At which biaxial strain in the (001) plane does the strain normal to the plane of MnNi2Pt (Pmm2) reach -1.65 %, within 0.20 %? Calculations with PBEsol in VASP answer this. Sampling is restricted to -2, -1, +1 and +2 %, with nothing in between.

Starting at -1 % yields 0.85 %.

The value so far is too high. Since a crystal that is stretched in a plane usually gets thinner across it, the next run moves to +1 %, which gives -0.92 %.

By a linear estimate, the target lies at about +1.8 %. Running at the nearest setting, +2 %, yields -1.78 %.

The target of -1.65 % is met within the tolerance, and the search is complete after three runs.